**Selecting from crystals of space group P2_12_12_1 by their mean nearest-neighbour distances**

Among 9 crystals of space group P2_12_12_1, we look for one whose mean nearest-neighbour distance comes to 2.670 Å, allowing 0.030 Å. The mean nearest-neighbour distance is obtained with PBE in VASP, candidate by candidate.

Already available for all candidates is the mean atomic mass, listed in the following table.

| candidate | mean atomic mass (u) |
|---|---|
| PdPBr | 72.4 |
| PdAsBr | 87.1 |
| Cu3BiS3 | 70.8 |
| Ag2Se | 98.2 |
| Rb2SnO2 | 64.3 |
| TeO2 | 53.2 |
| AlH3O3 | 11.1 |
| AlH3Se3 | 38.1 |
| SrGePbO4 | 61.6 |

In the search that follows, one guide is the trend seen earlier for crystals of space group P2_12_12_1: where the mean atomic mass is higher, the mean nearest-neighbour distance is mostly larger as well. We begin with Rb2SnO2, which gives 2.383 Å. Since the value falls short of the target, the search moves to PdAsBr, whose mean atomic mass of 87.1 u is higher. Its result is 2.483 Å. Being too low, the value points to a higher mean atomic mass. Accordingly, Ag2Se (98.2 u) is calculated next, giving 2.678 Å. Since this falls within the tolerance, the search is complete and this crystal is the answer.